### Films that contain silicon screened for a wanted work function

We searched 9 films that contain silicon for one with a work function of 4.513 eV, within 0.030 eV. Each candidate was calculated in turn with r2SCAN in the unnamed code.

Earlier calculations give the mean nearest-neighbour distance of every candidate. These values are listed below.

| candidate | crystal structure | film | mean nearest-neighbour distance (Å) |
|---|---|---|---|
| Ni4PtSi5(001) | – | 14 Å, Pt at the surface | 2.278 |
| Ni2PdPtSi2Ge2(010) | – | 12 Å, Pd at the surface | 2.354 |
| HfCoNiSi2(100) | I-4m2 | 7.5 Å | 2.295 |
| ThCoSi3(100) | I4mm | 10.3 Å | 2.402 |
| NiIrSi2(010) | Pmc2_1 | 6.0 Å | 2.278 |
| Si3C(11-20) | R3m | 8.5 Å | 1.988 |
| Si5C3(11-20) | P3m1 | 4.8 Å | 1.817 |
| CoNi2Si6(100) | Immm | 7.6 Å | 2.302 |
| ThRh2Si2(100) | I4/mmm | 8.1 Å | 2.489 |

Earlier results for films that contain silicon show that those with a larger mean nearest-neighbour distance mostly have a smaller work function. We used this to guide the choice.

For NiIrSi2(010), the first candidate, the work function is 4.821 eV.

To lower the result, we chose ThRh2Si2(100), whose mean nearest-neighbour distance is larger (2.489 Å). This gives 4.079 eV.

A straight line through the last two results points to a mean nearest-neighbour distance near 2.366 Å. The nearest candidate left is Ni2PdPtSi2Ge2(010) (2.354 Å), and it gives 4.317 eV.

The value is too low. The next candidate, HfCoNiSi2(100), has a smaller mean nearest-neighbour distance of 2.295 Å and gives 4.497 eV.

HfCoNiSi2(100) meets the target with 4.497 eV, after four runs.